At which share of Si replaced by Ge does the volume per atom of SiO2 (Fd-3m) reach 19.1 Å³, within 0.2 Å³? This question is answered by calculations with MACE-MPA-0 in MACE. Calculations can be carried out only at the following settings: 0, 25, 50, 75 and 100 %.

A first calculation is made at 25 %. The result is 18.2 Å³. Too low so far. To find out which way the value moves, we try 75 % and obtain 20.2 Å³. The last two runs suggest, by a linear estimate, a setting of about 48 %. The closest one available is 50 %, and it yields 19.2 Å³. This result lies within the tolerance of the target, and the search ends here.